### Adjusting pressure to obtain a given lattice parameter c for CoCuSi4 (R-3m)

At which pressure does the lattice parameter c of CoCuSi4 (R-3m) reach 18.84 Å, within 0.02 Å? Calculations with PBEsol in GPAW are used to answer this. Calculations are available at 0, 2, 4 and 8 GPa and at no other settings.

At 8 GPa, the starting point, the result is 18.48 Å. The value so far is too low. Since pressure usually shortens the lattice parameters, the next setting is 4 GPa, which gives 18.65 Å. Drawing a straight line through the two latest points, one expects the target at roughly -0.5 GPa. At 0 GPa, the nearest setting available, the calculation gives 18.83 Å. Here the result agrees with the target of 18.84 Å to within the tolerance, and the search closes after three runs.